# Screening of elemental crystals for a target Fermi velocity

Target: a Fermi velocity of 7.994 ×10⁵ m/s within 0.500 ×10⁵ m/s, among 13 elemental crystals. Each candidate was calculated individually with RPBE using Quantum ESPRESSO. The mean nearest-neighbour distance of each candidate, taken from earlier calculations, is listed below.

| candidate | mean nearest-neighbour distance (Å) |
|---|---|
| Fe (bcc) | 2.483 |
| Li (bcc) | 3.013 |
| Nb (bcc) | 2.883 |
| Ta (hcp) | 2.920 |
| Cu (fcc) | 2.596 |
| Ag (fcc) | 2.977 |
| Sb (Pm-3m) | 3.126 |
| Ru (fcc) | 2.705 |
| V (hcp) | 2.636 |
| Al (fcc) | 2.870 |
| W (hcp) | 2.785 |
| Co (fcc) | 2.514 |
| W (bcc) | 2.769 |

Among elemental crystals, a larger mean nearest-neighbour distance has mostly gone with a higher Fermi velocity in earlier results, and the selection was made accordingly. The first candidate is Ag, with a Fermi velocity of 13.755 ×10⁵ m/s. To lower the result, a candidate with a smaller mean nearest-neighbour distance was selected: Ru, with 2.705 Å. It gives 6.541 ×10⁵ m/s. Connecting the last two results by a straight line gives a mean nearest-neighbour distance of about 2.760 Å for the target. The next candidate, W (bcc) (2.769 Å), gives 7.816 ×10⁵ m/s. With this result within the tolerance, the search is complete. It required three runs.